The question is which of 13 crystals of space group Imm2 has a density of 9.43 g/cm³, within 0.30 g/cm³. The density is calculated with PBE in VASP, one candidate at a time. The mean atomic mass of each candidate is already known and is listed below.

```
candidate  mean atomic mass (u)
WCl4F2                       52
Be3Se2S                      36
SiC                          20
B3As2N                       33
SrO                          52
Be3TeSe2                     52
HfC                          95
TaBi                        195
MgSi4N2                      24
AgCl                         72
In2Te2O                     100
Al2BN3                       18
AlIn2As3                     80
```

Earlier results for crystals of space group Imm2 point to a rule that holds for most of them: a higher mean atomic mass goes with a higher density. The candidates were picked on that basis. I started with Be3Se2S. Its density comes out as 3.67 g/cm³. That is too low, so the next candidate has a higher mean atomic mass: TaBi, at 195 u. It gives 9.60 g/cm³. So this crystal is the one that was wanted, and no further candidates need to be checked.